### Adjusting the biaxial strain in the (001) plane to obtain a target band gap for TaNbO5 (Pm)

The question addressed here was at which biaxial strain in the (001) plane the band gap of TaNbO5 (Pm) would equal 3.42 eV to within 0.02 eV. It was answered with HSE06@PBE calculations in GPAW. The geometries used here were taken from earlier relaxations with PBEsol. The grid of settings comprised 0, +1, +2 and +3 % only.

At 0 %, the initial calculation yielded 3.64 eV. Since the result from the extreme setting used first was too high, all remaining candidates lay on one side of it. The run with +1 % followed and yielded 3.47 eV. The change was in the right direction but insufficient. Continuing to +2 % gave 3.39 eV. No available setting reproduced the target of 3.42 eV within the tolerance. It lay between the results for the neighbouring settings +1 % and +2 %. The better of these was +2 %, with 3.39 eV, and a straight line through both results crossed the target at approximately +1.6 %.